# Locating, among crystals of space group Cm, a crystal of given formation energy

Among 11 crystals of space group Cm, I looked for one with a formation energy of -1.7980 eV/atom within 0.0700 eV/atom, calculating the formation energy with vdW-DF-cx in SIESTA for one candidate at a time.

The volume per atom of every candidate is known from earlier calculations and is given in the following table.

| candidate | volume per atom (Å³) |
|---|---|
| GaSb3Te4Se2 | 29.824 |
| GaInSbP | 27.754 |
| Zr2Hf2CN3 | 11.991 |
| InB2N3 | 10.744 |
| Mn3AlAuO8 | 10.391 |
| GaInO3 | 12.228 |
| GaCuIBr3 | 26.828 |
| InSb3Te4Se2 | 30.704 |
| Ge2Sn2Se7S | 24.106 |
| In6Bi2Sb3P | 34.915 |
| GaInSbN | 20.615 |

Earlier results for crystals of space group Cm show that those with a larger volume per atom mostly have a higher formation energy. I used this trend to guide the choice of candidates.

I began with GaInSbP and found a formation energy of -0.0907 eV/atom.

That is too high. Moving to a smaller volume per atom, I calculated Mn3AlAuO8, whose volume per atom is 10.391 Å³, and found -1.7967 eV/atom.

The crystal thus meets the criterion, and the search was complete after two runs.